## On the share of In replaced by Al required for a prescribed effective hole mass of GaIn3N4 (Cm)

At which share of In replaced by Al does the effective hole mass of GaIn3N4 (Cm) come to 0.149 mₑ, within 0.030 mₑ? This is determined from r2SCAN calculations carried out in the unnamed plane-wave code. Only the settings 0, 33.3, 66.7 and 100 % are accessible to the calculations.

The first run, at 66.7 %, gives 0.619 mₑ. As the result is too high and its dependence on the setting is not yet known, a second run follows at 0 %, which yields 0.129 mₑ. The result is within the tolerance, so the search is complete after two runs. The setting at which the value would be exactly 0.149 mₑ is estimated by interpolation as about 2.7 %.